The aim is a crystal with a band gap of 3.54 eV, within 0.10 eV, chosen from 10 crystals of two elements. Candidates are calculated one by one with r2SCAN+rVV10 in VASP 6.6.1.

From earlier calculations I already know the formation energy of each candidate:

```
candidate    structure  formation energy (eV/atom)
CdS               Cmcm                      -0.629
AlRh7            Fm-3m                      -0.280
SnCl2         fluorite                      -1.129
FeNi           WC type                       0.015
AlCo           WC type                      -0.271
Si11Sn              C2                       0.043
BeS        zinc blende                      -1.281
InSb            P4/mmm                       0.026
Si5C7             Amm2                       0.832
NiBr2             R-3m                      -0.896
```

I rely on a pattern seen earlier for crystals of two elements: those with a higher formation energy mostly show a smaller band gap.

I start with AlRh7, whose band gap comes out at 0.00 eV. Too low, then. I move to BeS, whose formation energy is lower at -1.281 eV/atom, and get 3.53 eV. That meets the target 3.54 eV within the tolerance, so the search ends with this crystal.